Finding the strain along [11-20] under uniaxial stress that gives MoP (WC type) a desired density

This section seeks the strain along [11-20] under uniaxial stress at which MoP (WC type) attains a density of 7.19 g/cm³, to within 0.01 g/cm³, using PBE as implemented in VASP. Calculations are available only at -0.8, 0, +0.8 and +1.6 %, so the answer can be given only in terms of these settings.

Starting at 0 %, the first run returns 7.25 g/cm³. It is established that stretching a crystal usually lowers its density. As the value found up to this point is too high, the search continued at +1.6 %, where the calculation gave 7.19 g/cm³. With this value inside the tolerance, the search is complete, having taken two runs in total.